The task is to find which of 10 crystals that contain caesium has a mean nearest-neighbour distance of 2.9658 Å, within 0.0100 Å. We shall calculate the mean nearest-neighbour distance with PBEsol in GPAW 26.7.0, taking one candidate after another.

Before we start, here is the mean atomic mass of each candidate, which is known in advance.

| candidate | mean atomic mass (u) |
|---|---|
| Cs2AgSbI6 (P4/mmm) | 125.69 |
| CsPbI3 (I4/mcm) | 144.16 |
| Cs2SnSe3 (C2/m) | 103.57 |
| CsInSe2 (I4/mcm) | 101.42 |
| Cs2AgBiCl6 (I4/mmm) | 79.54 |
| CsFeSb (P4/nmm) | 103.50 |
| Cs4NiPdBi4 (C2/m) | 153.27 |
| Cs4Au4I7Br5 (Cmm2) | 130.37 |
| Cs2GeI5Br (I4mm) | 116.98 |
| CsBiF4 (R-3m) | 69.65 |

Among crystals that contain caesium, a higher mean atomic mass has mostly gone with a larger mean nearest-neighbour distance in earlier results, and this helps us decide what to try next.

Our first calculation is for CsInSe2, and it gives 2.8529 Å. We are below the target, so we go to Cs2GeI5Br, whose mean atomic mass is higher at 116.98 u. This gives 2.9713 Å. The result is near enough to 2.9658 Å, and this crystal is the one we wanted.